Finding the biaxial strain in the (0001) plane that gives MoN (P6_3/mmc) the wanted density

The aim of this search is the biaxial strain in the (0001) plane that brings the density of MoN (P6_3/mmc) to 9.048 g/cm³ within 0.020 g/cm³. All runs use r2SCAN in the unnamed code. Runs are possible only at -1.6, -0.8, 0, +0.8 and +1.6 %, so the answer has to come from these settings.

At 0 % I get 9.142 g/cm³.

The value so far was too high. Since stretching a crystal usually lowers its density, I moved to +0.8 %, on the side this points to, and obtained 9.037 g/cm³.

Since this is within the tolerance, no further runs were needed.

To reach exactly 9.048 g/cm³, the interpolated setting would be about +0.716 %.